Finding the biaxial strain in the (001) plane at which Y2C3N6 (C2/m) reaches a target density

The aim is the biaxial strain in the (001) plane that brings the density of Y2C3N6 (C2/m) to 3.880 g/cm³, within 0.010 g/cm³. Calculations with PET-OMAD-S in UPET answer this. Runs exist for -4.5, -3, -1.5 and 0 % and for no other setting.

The calculation at -3 % comes first and gives 3.779 g/cm³.

-4.5 % is chosen next because the value is too low and stretching a crystal usually lowers its density. It gives 3.874 g/cm³.

With 3.874 g/cm³ at -4.5 %, the target of 3.880 g/cm³ is reached after two runs.